Question: at which biaxial strain in the (001) plane does the mean nearest-neighbour distance of Al3Ga3PN5 (Cm) reach 1.9524 Å, within 0.0010 Å? Answered with MACE-MPA-0 calculations in MACE. The available settings are -1.5, 0, +1.5 and +3 %, and no runs can be made at other values.

The first run, at +3 %, gives 1.9761 Å. The value so far is too high. Since stretching a crystal usually moves its atoms apart, the next setting is +1.5 %, which gives 1.9687 Å. On a straight line through the last two runs, the target falls at about -1.8 %. The run at -1.5 %, closest to that, gives 1.9531 Å. This is within the tolerance, so the search ends.